The aim was to find the share of Ga replaced by Al at which the mean nearest-neighbour distance of Ga2SbAs (P3m1) reached 2.520 Å, within 0.001 Å. Calculations with PET-MAD-S 1.6 in UPET 0.3.1 were used to answer this. Only the settings 0, 12.5, 50, 75 and 100 % were available for the runs.

The first run, at 12.5 %, gave 2.513 Å. As the value fell short of the target and one run could not show the direction, a second run was made at 0 %. It returned 2.511 Å. Following a straight line through the last two points, the target was expected at about 56 %. The next run, at 50 %, gave 2.515 Å.

Since the last step had not gone far enough, the next run went on to 100 %. It gave 2.525 Å. A straight line through the last two runs reached the target at about 75 %. The nearest setting available was 75 %, which gave 2.520 Å. This met the tolerance, and no further runs were needed. In total, five runs were made.